Among 14 crystals of two elements, the aim is to find one with a minimum direct gap of 1.02 eV, within 0.20 eV, calculating one candidate at a time with PBE+D3(BJ) in SIESTA.

Each candidate's mean atomic mass is known in advance, as the following table shows.

```
candidate    structure  mean atomic mass (u)
SiC        zinc blende                  20.0
LiBr         CsCl type                  43.4
SnSe2           P6_3mc                  92.2
AlSb       zinc blende                  74.4
ZnTe       zinc blende                  96.5
GaN           wurtzite                  41.9
ZnF2              Pbcn                  34.5
CuBr       zinc blende                  71.7
BaS          rock salt                  84.7
Na3Sb         P6_3/mmc                  47.7
BSb        zinc blende                  66.3
InP           wurtzite                  72.9
CaO          rock salt                  28.0
LiBr         NiAs type                  43.4
```

Among crystals of two elements, a higher mean atomic mass has mostly gone with a smaller minimum direct gap in earlier results, and the choice of candidates follows this.

1. For CaO, the first candidate, the minimum direct gap comes out as 4.00 eV.
2. Since the value is too high, a crystal with a higher mean atomic mass is chosen next. This is InP, with 72.9 u, and it gives 0.69 eV.
3. Linear estimation from the last two results gives a mean atomic mass of about 68.4 u. Of the remaining crystals, BSb, at 66.3 u, lies nearest, and it yields 3.03 eV.
4. A straight line through the last two results puts the target at a mean atomic mass of about 72.0 u. Of the candidates left, CuBr comes nearest at 71.7 u, and it gives 0.96 eV.

Since the result is close enough to the target of 1.02 eV, this is the crystal sought, found after four runs.